At which share of N replaced by P does the volume per atom of WN2 (P-6m2) reach 16.602 Å³, to within 0.400 Å³? Calculations with PET-OMat-S in UPET answer the question. The available runs cover 0, 25, 50, 75 and 100 % and nothing in between.

Starting from 0 %, the calculation gives 9.715 Å³. With the first run at an extreme setting already falling short, the search can move in one direction only. It continues with 25 % and obtains 11.211 Å³. The direction was right, but the step was too short. A run at 50 %, further along, yields 12.499 Å³. The value moved toward the target without reaching it. Going further on, to 100 %, gives 16.813 Å³. The value meets the target of 16.602 Å³ within the tolerance. The search is complete after four runs.